**The longitudinal speed of sound of crystals that contain ruthenium: locating a target value**

Calculations with PET-OMat-S in UPET are used to search 14 crystals that contain ruthenium for one with a longitudinal speed of sound of 5.840 km/s, within 0.080 km/s. Only one candidate is calculated at a time. The following table gives the known mean atomic mass of every candidate.

| candidate | structure | mean atomic mass (u) |
|---|---|---|
| NbRu2 | cubic Laves | 98 |
| CoNiRuSi6 | I4mm | 43 |
| CuPtIrRu | P4mm | 138 |
| CoIrRuSi6 | Imm2 | 58 |
| TaCu2Ru | P4/mmm | 102 |
| NbCrRu4N6 | P-3m1 | 53 |
| Pd2RuBi3 | R-3c | 157 |
| TaCoRhRu | Pmmm | 111 |
| Ni3Ru7 | Amm2 | 88 |
| TaNbRu2 | P4mm | 119 |
| Ni2PtRuSi2Ge2 | Pm | 77 |
| RhRu3W2Mo2 | Pm | 121 |
| Ti2TaRuO8 | Pmmm | 42 |
| RuGe2 | fluorite | 82 |

Among crystals that contain ruthenium, a higher mean atomic mass has mostly been found to go with a lower longitudinal speed of sound. The choice of candidates is guided accordingly. The search is begun with Ti2TaRuO8, for which 7.325 km/s is obtained. Since the result exceeds the target, the next candidate should have a higher mean atomic mass. NbRu2 is chosen (98 u), and 5.889 km/s is obtained. The crystal sought has thus been found, after two runs.